Which of 10 crystals of space group I-4m2 has a longitudinal speed of sound of 4.634 km/s, within 0.070 km/s, is determined by calculating the longitudinal speed of sound of one candidate at a time with PET-OMAD-S in UPET.

For each candidate, the volume per atom from earlier calculations is given in the following table.

| candidate | volume per atom (Å³) |
|---|---|
| AlIn2Sb3 | 32.6 |
| MoGeO4 | 11.8 |
| AlIn2As2P | 25.4 |
| AlIn2As2N | 21.7 |
| Mg5Se4S | 25.4 |
| Al2GaAs3 | 22.9 |
| LaLuV2O8 | 14.2 |
| Al2GaAs2N | 17.7 |
| In2BSb2P | 25.4 |
| Ga2CuPSe2 | 21.0 |

Earlier results for crystals of space group I-4m2 show that those with a larger volume per atom mostly have a lower longitudinal speed of sound. This guides the choice of candidates.

1. The first calculation, for AlIn2As2N, gives 4.838 km/s.
2. As the result lies above the target, Al2GaAs3 is chosen next for its larger volume per atom of 22.9 Å³. It yields 5.215 km/s.
3. Contrary to expectation from the volume per atom, the result for Al2GaAs3 is further from the target. The search proceeds with the remaining candidates. With the value too high, the next choice is AlIn2As2P, whose volume per atom of 25.4 Å³ is larger. The calculation gives 4.593 km/s.

This lies within the tolerance, which identifies this crystal as the one sought.